Selecting from crystals of space group Pm by mean nearest-neighbour distance

Find which of 10 crystals of space group Pm has a mean nearest-neighbour distance within 0.0300 Å of 2.6059 Å. Each candidate is calculated in turn, using AM05 in SIESTA 5.4.2.

For every candidate the mean atomic mass is known in advance:

<table>
<tr><th>candidate</th><th>mean atomic mass (u)</th></tr>
<tr><td>Cs2PNO6</td><td>40.68</td></tr>
<tr><td>ScAlB2N4</td><td>18.70</td></tr>
<tr><td>Ga4SbAsP2</td><td>67.19</td></tr>
<tr><td>Na2PNO6</td><td>18.70</td></tr>
<tr><td>Mg2Zn5CdO8</td><td>38.49</td></tr>
<tr><td>K2PNO6</td><td>21.92</td></tr>
<tr><td>Zn4Te2SeS</td><td>78.47</td></tr>
<tr><td>Rb2PNO6</td><td>31.19</td></tr>
<tr><td>Ni2Pt2Si3Ge</td><td>83.05</td></tr>
<tr><td>MgZnCd2As2I2</td><td>89.77</td></tr>
</table>

We are guided by earlier results for crystals of space group Pm: where the mean atomic mass is higher, the mean nearest-neighbour distance is mostly larger as well.

The first candidate is Ni2Pt2Si3Ge. Its mean nearest-neighbour distance comes out at 2.3294 Å. The result is too low, so a crystal with a higher mean atomic mass comes next: MgZnCd2As2I2, with a mean atomic mass of 89.77 u. It gives 2.5982 Å. That is close enough to the target, so this crystal is the answer.